I looked for the strain along [100] under uniaxial stress at which the density of Al3B5N8 (Cm) comes to 3.443 g/cm³, within 0.004 g/cm³, using r2SCAN in VASP 6.6.1. We can only run the calculations at -2, -1, 0, +1 and +2 %.

At 0 %, the first run gives 3.401 g/cm³.

The value so far is too low. Since stretching a crystal usually lowers its density, the next run was -2 %, which gave 3.442 g/cm³.

This lies within the tolerance of the target, which ends the search.